So, for Al4TeSe2S (single layer): which biaxial strain in its plane brings its mean nearest-neighbour distance to 2.51 Å, to within 0.01 Å? We'll work it out with PBE+D3(BJ), using SIESTA. The runs are limited to 0, +1.5, +3 and +6 %, with nothing in between.

Starting at 0 %, we get 2.45 Å.

The value so far is too low, and we know that stretching a crystal usually moves its atoms apart. That points us to +1.5 %, which gives 2.47 Å.

Good direction, so we keep going to +6 %, which gives 2.51 Å.

So we're within the tolerance, and that ends the search.